This search looks for the shear strain between [100] and [010] that gives KPH2SeO3 (Cm) a mean nearest-neighbour distance of 1.5213 Å. The tolerance is 0.0004 Å. Each run uses r2SCAN in VASP 6.6.1. Only 0, +1.2, +2.4 and +3.6 % can be used. Other settings are not available for runs.

First run: at 0 %, the value is 1.5245 Å. Run one sat at the edge of the available settings. It came out too high. The remaining candidates all lie on one side. Next is +1.2 %. Its value is 1.5215 Å. The target is met. The search ends here, after two runs.